Target: a minimum direct gap of 1.98 eV, within 0.08 eV, among 9 crystals that contain silver. Candidates are computed in turn with HSE12s in VASP. All crystal structures had been relaxed with another method, r2SCAN, before these runs. Each candidate's mean atomic mass is known beforehand and listed below.

| candidate | structure | mean atomic mass (u) |
|---|---|---|
| SrAg2Se2 | P-3m1 | 92.3 |
| Al2AgAuO4 | P-6m2 | 52.9 |
| SrAg2Te2 | P-3m1 | 111.7 |
| GaAgTe2 | I-42d | 108.2 |
| AgGaS2 | I-42d | 60.4 |
| Al2CuAgO4 | P-6m2 | 36.2 |
| AgBO2 | I-42d | 37.7 |
| LiAl2AgO4 | P-6m2 | 29.1 |
| SrAg2S2 | P-3m1 | 73.5 |

Since a higher mean atomic mass has mostly meant a smaller minimum direct gap for crystals that contain silver in earlier results, the next candidate is picked by its mean atomic mass.

1. The first candidate, Al2CuAgO4, gives 3.69 eV.
2. The result is too high. Next comes SrAg2Se2, whose mean atomic mass is higher (92.3 u). It gives 1.61 eV.
3. The linear estimate from the last two results is a mean atomic mass of about 82.3 u. The closest remaining candidate is SrAg2S2, at 73.5 u: 1.97 eV.

That matches the target of 1.98 eV, so this is the crystal sought, found after three runs.